Which pressure yields a lattice parameter a of 5.14 Å (within 0.02 Å) for K2Na2I2O (I4/mmm)? We answer with PBEsol calculations in VASP. Only 0, 1, 2 and 4 GPa are available as settings for the runs.

The first run, at 0 GPa, gives 5.24 Å.
We know that pressure usually shortens the lattice parameters. With the current value too high, this points to 1 GPa, which yields 5.13 Å.
We accept this result, since it falls within the tolerance around the target 5.14 Å. The search ends after two runs.
An interpolation between the runs gives about 0.91 GPa for exactly 5.14 Å.